Suppose we need a crystal with a band gap of 5.9 eV, within 0.2 eV, from a set of 15 crystals that contain aluminium. Calculations with HSE06@PBE in GPAW 26.7.0 are done for one candidate after another. Before these calculations, all structures were relaxed with PBE. Below we list the mean atomic mass of all candidates, which is already known.

| candidate | structure | mean atomic mass (u) |
|---|---|---|
| AlB4Sb2As3 | Imm2 | 54 |
| AlGaBP3 | Pm | 33 |
| Y4AlGaN6 | P-3m1 | 45 |
| CsAlSiO4 | P6_3 | 36 |
| Al2O3 | R3m | 20 |
| AlBiO3 | I4/mcm | 57 |
| CsAlO2 | Fd-3m | 48 |
| ZnAl2S4 | spinel | 35 |
| Al3BAs4 | P-4m2 | 49 |
| Al2InSb3 | Imm2 | 89 |
| KAlGeO4 | P6_3 | 29 |
| Al3InO6 | R3 | 29 |
| LiAlF4 | R-3m | 18 |
| Al3GaIn2P3N3 | Cm | 43 |
| Al2In3BN6 | P31m | 41 |

In earlier results for crystals that contain aluminium, the mean atomic mass and the band gap mostly move in opposite directions, those with a higher mean atomic mass having a smaller band gap. We follow this trend in choosing.

The search opens with KAlGeO4, whose band gap is 5.5 eV. That falls short, so a crystal with a lower mean atomic mass is next. For Al2O3, with a mean atomic mass of 20 u, we find 5.8 eV. That settles the search: this crystal is the one that was looked for.